# Search over pressure for a target mean nearest-neighbour distance of TaNbSe3 (P2_1/m)

Runs with PBE in SIESTA were carried out on TaNbSe3 (P2_1/m) to find the pressure that gives a mean nearest-neighbour distance of 2.588 Å, within 0.001 Å. Runs are possible at 0, 2, 4 and 6 GPa and at no other settings.

A first run was made at 0 GPa, giving 2.607 Å.

The result so far is too high. Given that pressure usually brings the atoms closer together, the appropriate next setting is 2 GPa, and the value obtained with it is 2.597 Å.

A linear estimate from the last two runs places the target near 3.8 GPa. The closest available setting is 4 GPa, where 2.588 Å was obtained.

This agrees with the target of 2.588 Å within the tolerance. The search is therefore completed, after three runs.